## Finding the right number of layers for a chosen band gap in ZrS2 (CdI2 type)

The aim is to find the number of layers that gives ZrS2 (CdI2 type) a band gap of 2.09 eV, within 0.02 eV. This is worked out with a series of calculations using HSE06@PBE in GPAW. These calculations start from structures that had already been relaxed with another method, PBE+D3(BJ). Results can be obtained for 1, 2, 3 and 5 layers and nothing in between.

At 3 layers, the first calculation comes out at 1.94 eV.

Since the result falls short and one run says nothing about the direction, we try 1 layer, which gives 2.08 eV.

With this result inside the tolerance, the search is complete after two runs.